Our task is to find, among 10 films that contain gallium, a crystal whose ionisation energy equals 4.8 eV within 0.1 eV. Calculations with PBEsol in VASP are carried out for one candidate at a time. Earlier work has established the mean nearest-neighbour distance of all candidates. The values are as follows.

```
candidate         crystal structure                   film  mean nearest-neighbour distance (Å)
Ga4CdAs4S(11-20)                R3m                  6.0 Å                               2.4129
Ga2InSb3(100)                 I-4m2                  8.8 Å                               2.6769
AlGaAsN(11-20)                  R3m                  7.1 Å                               2.0095
GaAgO2(11-20)                  R-3m                  4.5 Å                               1.9159
GaIn4As4P(010)                 Imm2                  6.3 Å                               2.5628
GaInN2(11-20)                  P3m1                  5.0 Å                               1.9386
Ga2InN3(100)                 Cmc2_1                 14.9 Å                               1.9492
Ga2PN(100)                   Pmn2_1                  3.5 Å                               1.9465
GaP(110)                          –  8 Å, P at the surface                               2.3300
Ga2AsP(11-20)                  P3m1                  7.8 Å                               2.3483
```

Among films that contain gallium, a larger mean nearest-neighbour distance has mostly gone together with a lower ionisation energy in earlier results. We use this tendency to choose among the candidates.

The first candidate is Ga2InN3(100). Its ionisation energy comes out as 6.1 eV. This is too high, so a crystal with a larger mean nearest-neighbour distance is taken next: Ga2InSb3(100), with a mean nearest-neighbour distance of 2.6769 Å. It gives 4.5 eV. A straight line through the last two results puts the target at a mean nearest-neighbour distance of about 2.5405 Å. Of the remaining candidates, GaIn4As4P(010) comes nearest (2.5628 Å), and it gives 4.9 eV. This meets the requirement, and the search is complete after three runs.